## Finding a crystal with a chosen ionisation energy among single layers

The aim is to find which of 8 single layers has an ionisation energy of 5.018 eV, to within 0.100 eV. The ionisation energy is calculated with WC in GPAW 26.7.0, one candidate at a time. The geometries were taken from an earlier relaxation with rev-vdW-DF2. For each candidate, the band gap is already known from previous calculations and is tabulated below.

```
candidate  band gap (eV)
CdMoTeO6           2.992
Ge2SeS             1.232
As3H5O10           3.373
GeSe               1.081
WTe2               1.111
WSe2               1.639
GaSe               1.931
SnBiSbTe4          0.650
```

In earlier results for single layers, a higher ionisation energy was mostly found where the band gap was larger. This relation, limited to single layers, is used to select candidates.

1. Beginning with Ge2SeS, the result is 4.686 eV.
2. Too low, so the search moves to a larger band gap. GaSe, at 1.931 eV, yields 5.642 eV.
3. A linear estimate based on the last two results puts the required band gap at about 1.475 eV. The nearest candidate left is WSe2, with 1.639 eV, and the calculation gives 5.068 eV.

Being within the tolerance, this crystal satisfies the search, and no further candidates are examined.